**The biaxial strain in the (0001) plane at which SiGe2Sn (P3m1) attains a given volume per atom**

Calculations with GFN1-xTB in tblite serve to find the biaxial strain in the (0001) plane at which the volume per atom of SiGe2Sn (P3m1) equals 25.007 Å³ within 0.050 Å³. No settings other than -1.6, -0.8, 0, +0.8 and +1.6 % were accessible to the calculations.

At 0 %, the first run yields 25.497 Å³. The result is too high, and because stretching a crystal usually gives it more volume, the search moves to −1.6 %, where the value is 24.995 Å³. This lies within the tolerance, and the search ends after two runs.